Which of 12 crystals of three elements has a minimum direct gap of 2.7 eV, within 0.1 eV? We calculate the minimum direct gap one candidate at a time with PBEsol in GPAW 26.7.0. Each candidate's formation energy, taken from earlier calculations, is listed in the table.

```
candidate,structure,formation energy (eV/atom)
BaTiO3,I4/m,-3.02
Al3AsP2,Imm2,-0.53
Ca6TiO8,Fm-3m,-3.09
ZrTeO4,Cmmm,-2.17
LuGaO3,P6_3/mmc,-2.75
CaAsO3,Fm-3m,-1.88
NbPO5,P4/nmm,-2.52
K2BrCl,R-3m,-1.93
OsTeSe,Pmn2_1,-0.15
Li3SbS3,R-3,-0.94
Ge2PbC3,P3m1,0.85
HfTi3O8,C2/m,-3.18
```

Among crystals of three elements, a higher formation energy has mostly gone with a smaller minimum direct gap in earlier results, and this guides the search. For CaAsO3, the first candidate, the minimum direct gap is 1.7 eV. The result falls short of the target. Next is BaTiO3, with a lower formation energy of -3.02 eV/atom, which yields 2.8 eV. With this result, the crystal matching 2.7 eV is found.